Target: a mean nearest-neighbour distance of 2.4304 Å (tolerance 0.0200 Å) among 17 crystals of space group I4mm that contain oxygen. I run PBE in VASP 6.6.1 on one candidate after another.

I already have the mean atomic mass for each of them:

```
candidate      mean atomic mass (u)
La3PrCl4O4                     63.6
Ag6PbO5                        77.9
ZrTiGe2O6                      38.0
MgTi2PbO6                      42.3
CrMo2TeO12                     35.2
BaCaTi2O6                      36.9
NbWO5                          51.0
ScBiTeO2                       82.7
Ba4ZrHf2TiO12                  61.9
NaYVO4                         32.4
BaTi2PbO6                      53.6
BaSrZr2O6                      50.3
PrInPdO4                       60.9
YScPdO4                        43.5
VMoO5                          32.4
BaSrTi2O6                      41.7
NaLaIrO4                       59.7
```

In earlier results for crystals of space group I4mm that contain oxygen, mean atomic masses and mean nearest-neighbour distances mostly rise together, a higher mean atomic mass with a larger mean nearest-neighbour distance. That guides which candidate I try.

1. I start with Ag6PbO5: 2.2403 Å.
2. The result is too low. Next is ScBiTeO2, with a mean atomic mass of 82.7 u, which is higher. It gives 2.4262 Å.

This crystal meets the target of 2.4304 Å, and the search is over.